Here 11 crystals of space group Pmm2 that contain platinum are screened for a mean nearest-neighbour distance of 2.55 Å, within 0.01 Å. The mean nearest-neighbour distance of each candidate is computed separately with PBE in VASP. The following table lists the mean atomic mass, which is known for every candidate.

\begin{tabular}{lr}
\hline
candidate & mean atomic mass (u) \\
\hline
Al4CoCu2Pt & 61 \\
Ti2PdPtSiGe & 83 \\
Fe2Co2Ni7Pt & 70 \\
Fe2CoPt3Rh2 & 120 \\
Hf2PdPtSiGe & 127 \\
PtIrW2 & 189 \\
Ga2Cd3Pt3 & 133 \\
NiAg2PtMo4 & 107 \\
Zn3Pt3SnSb & 128 \\
Zr2PdPtSiGe & 97 \\
KYPt2Sb2 & 127 \\
\hline
\end{tabular}

Within crystals of space group Pmm2 that contain platinum, earlier results show a trend. Those whose mean atomic mass is higher mostly have a mean nearest-neighbour distance that is larger. This trend guides which candidate is taken next.

The first candidate is Fe2CoPt3Rh2. Its mean nearest-neighbour distance comes out as 2.67 Å. Since the result lies above the target, a crystal with a lower mean atomic mass is taken next: Fe2Co2Ni7Pt, at 70 u, which gives 2.49 Å. A straight line through the last two points indicates a mean atomic mass of about 87 u, and Ti2PdPtSiGe, whose mean atomic mass of 83 u is the nearest among the rest, returns 2.56 Å. With this result, the target of 2.55 Å is met within the tolerance. The crystal sought has thus been found.